Calculations with revPBE in SIESTA 5.4.2 were performed for one candidate at a time, in order to identify among 15 crystals of two elements one whose mean nearest-neighbour distance is 2.84 Å, within 0.04 Å.

For all candidates, the mean atomic mass is known in advance, as listed below.

| candidate | mean atomic mass (u) |
|---|---|
| TiO2 (P3_121) | 26.6 |
| ZrRh (CsCl type) | 97.1 |
| ZnO (wurtzite) | 40.7 |
| Al3Ni2 (P-3m1) | 39.7 |
| CuRu2 (P4/mmm) | 88.6 |
| RuW3 (Cu3Au type) | 163.1 |
| MoN (P6_3/mmc) | 55.0 |
| GeSn (zinc blende) | 95.7 |
| IrRu (CsCl type) | 146.6 |
| WO3 (P6/mmm) | 58.0 |
| BeTe (wurtzite) | 68.3 |
| Mg2Zn (P-62m) | 38.0 |
| Ge3N4 (P6_3/m) | 39.1 |
| Al2Pt (antifluorite) | 83.0 |
| InN (rock salt) | 64.4 |

Among crystals of two elements, a higher mean atomic mass has been found in earlier results to go mostly with a larger mean nearest-neighbour distance, and the choice of candidates was guided accordingly.

The calculation for Al2Pt, taken first, gave 2.60 Å. This result is too low, so a candidate with a higher mean atomic mass was taken next: ZrRh, with a mean atomic mass of 97.1 u. It gave 2.87 Å. The result matches the target of 2.84 Å, and the search among the crystals was ended.